Here's a search for the biaxial strain in the (100) plane at which Na2TiNiO4 (P2/m) has a density of 4.09 g/cm³ (tolerance 0.01 g/cm³). All runs are CHGNet 0.3.0, done in the chgnet package. For reference, the setup only allows runs at -0.75, 0, +0.75 and +1.5 %.

Starting at 0 %, the result is 4.16 g/cm³. The current value is too high, and stretching a crystal usually lowers its density. That makes +0.75 % the sensible next step. It gave 4.13 g/cm³. Going by a straight line through the previous two points, the target should be near +1.75 %. At +1.5 %, the nearest setting on offer, the result is 4.09 g/cm³. That's within the tolerance, so the search is done.